Searching films with (110) faces for a target ionisation energy

The aim was to identify which of 13 films with (110) faces had an ionisation energy of 6.864 eV within 0.100 eV. Candidates were calculated one after the other with HSE06@PBE in GPAW 26.7.0. Structural relaxation had been performed beforehand with PBEsol.

Prior calculations supplied the band gap for the candidates, which is tabulated as follows.

| candidate | crystal structure | film | band gap (eV) |
|---|---|---|---|
| K2Tl3I5(110) | – | 15 Å, K at the surface | 2.399 |
| SnS2(110) | I-42d | 10.2 Å | 2.595 |
| Na3Ag2I5(110) | – | 11 Å, Ag at the surface | 2.818 |
| GaP(110) | zinc blende | 9.6 Å | 1.582 |
| LuNbO4(110) | I4_1/amd | 5.0 Å | 5.511 |
| InP(110) | zinc blende | 16.6 Å | 1.681 |
| Pb5TeSe4(110) | C2/m | 8.2 Å | 1.361 |
| SrSnS2(110) | – | 8 Å, Sn at the surface | 1.761 |
| TaBiO4(110) | I4_1/amd | 7.9 Å | 4.356 |
| Na2PS3(110) | C2/m | 16.7 Å | 3.939 |
| ZnCl2(110) | I-42d | 9.7 Å | 5.286 |
| ZnSe(110) | – | 12 Å, Se at the surface | 2.740 |
| Ba3Ca2S5(110) | – | 11 Å, Ca at the surface | 2.545 |

For films with (110) faces, earlier results indicated that the ionisation energy was mostly higher when the band gap was larger. The choice of candidates followed this trend.

The first candidate was Pb5TeSe4(110), with a calculated ionisation energy of 4.889 eV. This result was too low, so a crystal with a larger band gap was taken next: Na3Ag2I5(110), with 2.818 eV, gave 6.922 eV. The candidate Na3Ag2I5(110) met the target of 6.864 eV with 6.922 eV, after two runs.